**Search for the share of In replaced by Al that gives GaInP2 (Cm) a target lattice parameter c**

The question is at which share of In replaced by Al the lattice parameter c of GaInP2 (Cm) reaches 11.2781 Å, within 0.0200 Å. Calculations with PET-MAD-S 1.6 in UPET answer it. Calculations can be performed at 0, 33.3, 66.7 and 100 % and at no other setting.

At 66.7 %, the first run gives 11.1309 Å.

This value is too low. One run does not show which way to go. A second run is therefore made at 33.3 %. It gives 11.2854 Å.

The target of 11.2781 Å is met within the tolerance. The search stops here.

Interpolating between the runs gives about 34.9 % for exactly 11.2781 Å.